This section describes a search: at which biaxial strain in the (001) plane does the volume per atom of NiSbSe4 (P2/m) come to 21.273 Å³, within 0.030 Å³? The calculations were done with PBEsol, using VASP. The choice is limited to 0, +0.75, +1.5 and +2.25 %. Runs at other settings are not possible.

We start at 0 % and obtain 20.754 Å³.

The result so far is too low, and stretching a crystal usually gives it more volume. On that basis the search continues with +1.5 %, which returns 21.088 Å³.

The last two points, joined by a straight line, suggest about +2.33 %. We take the nearest available setting, +2.25 %, which gives 21.270 Å³.

This meets the target of 21.273 Å³ within the tolerance, so no further runs are needed.